The strain along [001] under uniaxial stress at which the minimum direct gap of AlInP2 (P-4m2) attains 1.59 eV, to within 0.01 eV, is to be determined. For this purpose, calculations are carried out with PBE using SIESTA. The settings open to calculation are restricted to -1, 0, +1 and +2 %.

A first calculation is made at -1 %, giving 1.71 eV. The first run was made at the outermost setting available, and the value it gave lies above the target. Only settings on one side therefore remain, and the next run is made at 0 %, which gives 1.67 eV. From a straight line through the two most recent results, the target is expected at about +2.0 %. At +2 %, the closest setting available, 1.57 eV is obtained. With the target enclosed by the runs at 0 % and +2 %, the intermediate setting +1 % is chosen next. It gives 1.62 eV. The search ends without a setting that satisfies the tolerance. The target of 1.59 eV is enclosed by the results for +1 % and +2 %, two neighbouring settings, and the smaller deviation is found at +2 %, where the value is 1.57 eV. Linear interpolation places the target at about +1.6 %.

The runs described above are listed in the table below in the order in which they were carried out.

\begin{tabular}{lr}
\hline
strain (\%) & minimum direct gap (eV) \\
\hline
-1 & 1.71 \\
0 & 1.67 \\
2 & 1.57 \\
1 & 1.62 \\
\hline
\end{tabular}